## Density of states near the Fermi level of TiWO4 (Cmmm) as a function of biaxial strain in the (010) plane

The aim is to find the biaxial strain in the (010) plane at which TiWO4 (Cmmm) has a density of states near the Fermi level of 0.60 states/eV per atom within 0.01 states/eV per atom, using PBE calculations in SIESTA 5.4.2. Runs are available only at -2, -1, 0, +1 and +2 %.

The search starts at 0 %, where the value is 0.62 states/eV per atom. Too high, but one run gives no direction. A second run at +1 % yields 0.65 states/eV per atom. A linear estimate from the last two runs puts the target near -0.7 %. The closest setting available is -1 %, and it yields 0.60 states/eV per atom. This meets the target of 0.60 states/eV per atom within the allowed deviation. No further runs are needed.